Our question is this: which biaxial strain in its plane brings the minimum direct gap of SnSe (single layer) to 0.919 eV, to within 0.010 eV? To find out, we run calculations with WC in PySCF. Keep in mind that the structures were first relaxed with PBEsol, and only then were the values calculated with another method. We can only run the calculations at the following settings: -2, -1, 0, +1 and +2 %. Values in between are not available.

At -2 %, the first calculation gives 0.659 eV. Here is what we know so far: the first run used the end of the range, and its value is too low. The remaining settings all lie on one side of it. Trying 0 % next, we get 0.728 eV. That was the right direction, but we are still short of the target. Going on to +1 % gives 0.801 eV. Following a straight line through the last two runs, the target should be at about +2.6 %. So we try +2 %, the nearest available setting, and get 0.922 eV. That is close enough to the target of 0.919 eV, so the search stops here after four runs.